Search over biaxial strain in the (001) plane for a target density in NaLaTi2O6 (I-42m)

For NaLaTi2O6 (I-42m), the biaxial strain in the (001) plane was sought at which the density equalled 4.88 g/cm³ to within 0.02 g/cm³. All runs used SevenNet-0 in SevenNet. No runs could be made outside the settings -2.4, -1.2, 0, +1.2 and +2.4 %.

The search started at 0 %, which gave 4.98 g/cm³. It was known that stretching a crystal usually lowers its density. As the current value was too high, the search moved to +2.4 %, which gave 4.83 g/cm³. By linear estimate from the two latest runs, the target lay near +1.6 %. The next run used +1.2 % and gave 4.91 g/cm³. Between the neighbouring settings +1.2 % and +2.4 % the result crossed 4.88 g/cm³, but no available setting came within the tolerance. The best result was 4.91 g/cm³, from +1.2 %. A linear estimate placed the crossing near +1.7 %.